Search over share of Nb replaced by Ta for a set volume per atom in Nb (bcc)

PET-OMAD-S calculations in UPET 0.3.1 are used to find the share of Nb replaced by Ta that gives Nb (bcc) a volume per atom of 17.60 Å³. A result within 0.01 Å³ counts as a match. No setting other than 0, 25, 50, 75 and 100 % is open for a run.

First run: 17.58 Å³ at 25 %. This is too low. One run does not show which way to go, so a second run is made at 0 %. It gives 17.54 Å³. The last change took the value further from the target. The next setting is 75 %, in the other direction. It gives 17.64 Å³. A straight line through the last two runs reaches the target at about 45 %. The nearest available setting is 50 %. It gives 17.61 Å³. That is within the allowed distance from 17.60 Å³. The search is complete.

The following table collects the runs discussed above, from first to last.

```json
[
  {"share replaced (%)": 25, "volume per atom (Å³)": 17.58},
  {"share replaced (%)": 0, "volume per atom (Å³)": 17.54},
  {"share replaced (%)": 75, "volume per atom (Å³)": 17.64},
  {"share replaced (%)": 50, "volume per atom (Å³)": 17.61}
]
```